**A target effective hole mass among crystals of three elements**

This search goes through 9 crystals of three elements to find an effective hole mass of 0.499 mₑ, within 0.070 mₑ. One candidate is calculated at a time, using RPBE in GPAW. The structures were relaxed with a different method, PBE, before these calculations.

Previous calculations provide the band gap for all candidates:

| candidate | structure | band gap (eV) |
|---|---|---|
| MgCd2O3 | P3m1 | 0.416 |
| SiCO4 | C222_1 | 6.637 |
| AlInAs2 | R3m | 0.507 |
| Sc3InO6 | Cm | 3.552 |
| TiGeO4 | Pmn2_1 | 1.617 |
| HfSiC2 | P6_3mc | 1.078 |
| ZrSiC2 | P6_3mc | 0.715 |
| SiSnC2 | P6_3mc | 1.586 |
| TiSiC2 | P6_3mc | 1.038 |

For crystals of three elements, earlier results show that the effective hole mass is mostly larger where the band gap is larger. This helps in choosing which candidate to try.

For a start, TiGeO4 is taken. Its effective hole mass is 1.795 mₑ. Since the value is too high, MgCd2O3 is chosen next for its smaller band gap, 0.416 eV. It gives 0.396 mₑ. The last two results, on a straight line, point to a band gap of about 0.504 eV. Among those left, AlInAs2 is closest with 0.507 eV. Its result is 0.104 mₑ. Contrary to the rule of thumb, AlInAs2 takes the value away from the target. So the band gap does not settle everything. The search proceeds. Since the value is too low, SiSnC2 is chosen next for its larger band gap, 1.586 eV. It gives 0.477 mₑ. This crystal meets the target, which ends the search after four runs.